Aim: find the share of Al replaced by Sn at which AlCu (C2/m) has a lattice parameter a of 12.363 Å, within 0.020 Å, using r2SCAN in the unnamed plane-wave code. Calculations can be done at 0, 6.67, 10 and 20 % and at no other settings.

The first run, at 6.67 %, gives 12.097 Å. This is below the target. With a single run the direction is unclear, so 10 % is tried next: 12.121 Å. The last step moved toward the target but fell short, so the next run is at 20 %, further on. It gives 12.363 Å. The result is within tolerance, which ends the search after three runs.